### Matching a desired density within a set of crystals that contain oxygen

The question here is which of 12 crystals that contain oxygen has a density of 6.19 g/cm³, within 0.20 g/cm³. The density is calculated with LDA+U in SIESTA 5.4.2, one candidate at a time.

We already know the mean atomic mass of every candidate, as the table below shows.

| candidate | structure | mean atomic mass (u) |
|---|---|---|
| TiPbBi2O6 | R3 | 76.90 |
| AlGaCu2O4 | P-3m1 | 35.97 |
| Sr2HfSnO6 | I4/m | 56.84 |
| Ca2NiPtO6 | P-3m1 | 42.99 |
| Ti2CO2 | I-4m2 | 27.95 |
| Na2FeO3 | Cmc2_1 | 24.97 |
| ZrTiSn2O6 | P4mm | 47.25 |
| BaCaTiO4 | I4mm | 41.32 |
| HfTiO4 | I-4m2 | 48.39 |
| HfGeO4 | Cmmm | 52.52 |
| ScVO4 | I4_1/a | 26.65 |
| SiO2 | Pbcn | 20.03 |

The choice is guided by a trend seen in earlier results for crystals that contain oxygen: a higher mean atomic mass mostly comes with a higher density.

We begin with HfGeO4, which gives 8.07 g/cm³. Being above the target, this points to a lower mean atomic mass, so we try AlGaCu2O4 at 35.97 u. It yields 5.89 g/cm³. Joining the two most recent results by a straight line, the target should lie at a mean atomic mass of roughly 38.25 u. We therefore try BaCaTiO4 (41.32 u) and obtain 5.10 g/cm³. Contrary to the rule of thumb, BaCaTiO4 takes us further from the target. The mean atomic mass alone does not decide the outcome. Being below the target, this points to a higher mean atomic mass, so we try HfTiO4 at 48.39 u. It yields 6.47 g/cm³. The last two results, taken along a straight line, point to a mean atomic mass of about 46.95 u. Among those left, ZrTiSn2O6 with 47.25 u is nearest, and it gives 6.00 g/cm³. The result agrees with 6.19 g/cm³ within the tolerance, so this is the crystal that was sought.